At which thickness of a hydrogen-capped film with (10-10) faces does the ionisation energy of SiGe3 (P6_3mc) come to 4.60 eV, within 0.03 eV? We answer this with r2SCAN+rVV10 calculations in VASP. The crystal structures were relaxed beforehand with PBE. Only the settings 3.5, 7, 10.4 and 13.9 Å are available for runs.

The first run, at 3.5 Å, gives 5.09 eV.

Result of the first run: too high, at the end of the range of settings. The search therefore continues on the one remaining side, with 7 Å, which gives 4.75 eV.

The last step went the right way but not far enough, so the next run is at 10.4 Å, further on. It gives 4.60 eV.

This is close enough to the target, and the search ends after three runs.